This search aims to find the pressure at which Hf3GeO8 (Cmmm) attains a lattice parameter a of 7.021 Å, to within 0.005 Å, using r2SCAN calculations in VASP. Only the settings 0, 3, 6, 9 and 12 GPa were available for the calculations, and any answer must be drawn from them.

We begin at 0 GPa, which yields 7.054 Å. The value so far was too high. Because pressure usually shortens the lattice parameters, the next run used 6 GPa, which gave 6.996 Å. The straight line through the two latest points crosses the target at about 3.4 GPa, and the nearest available setting, 3 GPa, yields 7.024 Å. This lies within the tolerance, so the search ends here.